Selecting from films with (001) faces that contain germanium a crystal with a chosen ionisation energy

We now seek, among 12 films with (001) faces that contain germanium, a crystal with an ionisation energy of 4.5 eV, allowing 0.1 eV. The ionisation energy is obtained with r2SCAN in the unnamed plane-wave code for one candidate after another.

The table below lists the band gap of each candidate, as known from earlier calculations.

\begin{tabular}{lrrr}
\hline
candidate & crystal structure & film & band gap (eV) \\
\hline
ThGeO4(001) & I4\_1/a & 11.5 Å & 4.5 \\
Ge(001) & diamond & 8.6 Å, H-capped & 1.6 \\
SrCoGe2O6(001) & C2/c & 5.3 Å & 1.5 \\
GeSnO4(001) & P2\_1/c & 5.1 Å & 1.6 \\
SrGeF6(001) & Fm-3m & 12.6 Å & 6.8 \\
Si3Ge2(001) & C2/m & 5.4 Å, H-capped & 2.4 \\
GeO2(001) & rutile & 8.7 Å & 1.4 \\
HfGeO4(001) & I4\_1/a & 8.0 Å & 4.4 \\
SiGe(001) & C2/c & 9.6 Å, H-capped & 0.7 \\
ZnGeO3(001) & Pnma & 10.0 Å & 2.0 \\
Ti2GeSnO8(001) & Immm & 9.8 Å & 1.8 \\
Ge2SnO6(001) & C2/c & 10.6 Å & 1.8 \\
\hline
\end{tabular}

Earlier results for films with (001) faces that contain germanium show that those with a larger band gap mostly have a higher ionisation energy. This guides the choice of the next candidate. For ZnGeO3(001), the first candidate, the calculation gives an ionisation energy of 7.3 eV. Too high. Following the rule of thumb, we choose SiGe(001), whose band gap of 0.7 eV is smaller, and find 4.5 eV. Since the result is within the tolerance, the search has found its crystal.